A target basal-plane product of resistivity and mean free path among crystals of space group P4/mmm that contain copper

Among 9 crystals of space group P4/mmm that contain copper, the aim is to find one with a basal-plane product of resistivity and mean free path of 7.222 ×10⁻¹⁶ Ω m², within 0.100 ×10⁻¹⁶ Ω m², calculating one candidate at a time with PBE in GPAW 26.7.0.

Listed in the following table is the volume per atom of each candidate, as obtained in earlier calculations.

| candidate | volume per atom (Å³) |
|---|---|
| Ti2AlCu | 15.3 |
| AlCuPt2 | 14.2 |
| CuIr | 13.4 |
| CoCu | 11.6 |
| AlCu | 13.6 |
| NiCu | 11.4 |
| CuAu | 15.2 |
| AlCuMo2 | 14.6 |
| CuPt | 13.9 |

Among crystals of space group P4/mmm that contain copper, a larger volume per atom has mostly gone with a larger basal-plane product of resistivity and mean free path in earlier results, and the choice of candidates follows this. A first calculation for AlCuMo2 yields 8.388 ×10⁻¹⁶ Ω m². Too high a result points to a smaller volume per atom, and AlCuPt2, at 14.2 Å³, is calculated next, yielding 25.875 ×10⁻¹⁶ Ω m². Against the rule of thumb, AlCuPt2 lands further from the target, which shows that volume per atom alone does not decide the outcome. The search goes on. With the value too high, NiCu follows, having a smaller volume per atom of 11.4 Å³. It gives 5.999 ×10⁻¹⁶ Ω m². The last two results, joined by a straight line, point to a volume per atom of about 11.6 Å³. With 11.6 Å³, CoCu comes closest of the remaining candidates. Its result is 7.237 ×10⁻¹⁶ Ω m². With this result inside the tolerance, the search among crystals ends after four runs.